### Choosing the shear strain between [001] and [110] for a wanted mean nearest-neighbour distance of InAs (zinc blende)

Aim: find the shear strain between [001] and [110] at which InAs (zinc blende) has a mean nearest-neighbour distance of 2.639 Å, within 0.001 Å, using PBE+D3(BJ) in CP2K 2026.2. Settings are limited to 0, +2.25, +4.5 and +6.75 %.

At 0 %, the first run gives 2.655 Å. Because the first run already sits at the end of the available range and its result is too high, the search continues on the one remaining side with +2.25 %, which yields 2.647 Å. The linear estimate from the last two runs is about +4.5 %, so the next run is at +4.5 %, the nearest setting: 2.639 Å. With this result inside the tolerance, the search is complete.